## Searching crystals that contain titanium for a target formation energy

I look among 12 crystals that contain titanium for one with a formation energy of −3.35 eV/atom within 0.08 eV/atom, calculating each candidate in turn with revPBE in SIESTA.

The mean nearest-neighbour distance of each candidate is known from earlier calculations and is listed below.

```
candidate   structure  mean nearest-neighbour distance (Å)
TiTaC2         P4/mmm                                2.211
Ti3NiSi8         Cmmm                                2.519
TiWC2          P4/mmm                                2.171
Ba2TiPbO6       Fm-3m                                2.217
Zr3HfTiN5        Imm2                                2.246
TiNiSiGe       Pmn2_1                                2.448
HfTi2Pb3O9       Cmmm                                2.132
Ti3NbN4        P4/mmm                                2.127
Hf3TiO8         I-42m                                1.993
Ti2SnPb3O9     P4/mmm                                2.162
TiPtSi           F222                                2.628
TiIrO3            R3c                                2.000
```

For crystals that contain titanium, a larger mean nearest-neighbour distance has mostly gone with a higher formation energy in earlier results, and this guided my choice. My first calculation is for HfTi2Pb3O9 and gives −2.30 eV/atom. The result is too high. I move to a smaller mean nearest-neighbour distance and try Hf3TiO8 (1.993 Å), which gives −3.34 eV/atom. So this crystal is the one I was looking for, found after two runs.